Choosing one of the crystals of space group I-42m by its volume per atom

I tried to identify which of 16 crystals of space group I-42m has a volume per atom matching 22.0 Å³ within 0.5 Å³. For this I ran PET-MAD-S 1.6 calculations in UPET, one candidate at a time.

The candidates and their known mean atomic mass are given in the following table.

```
candidate   mean atomic mass (u)
SrCaTi2O6                  31.94
Ag3AsSe4                   89.30
Ga3InTe4                  104.30
GaInTl2Se4                113.65
In4As3P                    89.38
GaIn3Te4                  115.57
HfZnCu2Se4                 85.86
Be2AlCuS4                  29.60
Cu3AsSe4                   72.68
Cu2HgGeTe4                113.84
LiCu2SbS4                  48.00
CdAg2SiS4                  60.56
Au3AsSe4                  122.71
Cu2AgPSe4                  72.73
Al4Bi2SbP                  84.83
Zn2InAgSe4                 83.67
```

Since earlier results for crystals of space group I-42m show that a higher mean atomic mass mostly means a larger volume per atom, I used the mean atomic mass to decide where to look next. My first calculation was for Ag3AsSe4, with a result of 26.2 Å³. The value was too high. I therefore picked CdAg2SiS4, with a lower mean atomic mass of 60.56 u, and got 22.3 Å³. This crystal is the one I was looking for, so the search ended there.